The search covers 14 crystals that contain vanadium for a formation energy of -1.1803 eV/atom, within 0.1000 eV/atom. Each candidate is run separately with PBE in the unnamed code. From earlier calculations, the candidates have the following mean nearest-neighbour distances:

```
candidate  structure  mean nearest-neighbour distance (Å)
VAl2Ge        P4/mmm                                2.738
TiNbV2O8        C2/m                                1.962
VWN2          P4/mmm                                2.116
HfTiV2O8          P2                                1.928
VBiSe2O2        Cmmm                                2.214
CaMgV2P4      P4/mmm                                2.568
NbVZnCdO7         P1                                1.831
VMnB2O6          R-3                                1.520
TaVN2           Pmm2                                2.146
VNCl            Cmmm                                2.065
TaV2RuCN3       P3m1                                2.104
TaNb2VO10       Amm2                                1.816
Ca2ScVO6        I4/m                                2.015
VTeO            Cmmm                                2.207
```

Earlier results for crystals that contain vanadium show that a larger mean nearest-neighbour distance mostly goes with a higher formation energy, which guides the choice.

First up is VMnB2O6, at -2.1544 eV/atom. Since the result falls short of the target, the next candidate is chosen with a larger mean nearest-neighbour distance. This is TaNb2VO10, with a mean nearest-neighbour distance of 1.816 Å, and its calculation yields -2.5559 eV/atom. The result for TaNb2VO10 moved away from the target, against the rule of thumb, so mean nearest-neighbour distance is not all that counts. The search goes on. To go up, the next choice is VBiSe2O2, whose mean nearest-neighbour distance of 2.214 Å is larger. It gives -0.9055 eV/atom. A straight line through the last two results puts the target at a mean nearest-neighbour distance of about 2.148 Å. Of those left, TaVN2 comes nearest (2.146 Å) and gives -1.0932 eV/atom. With this result the search has found its crystal, after four runs.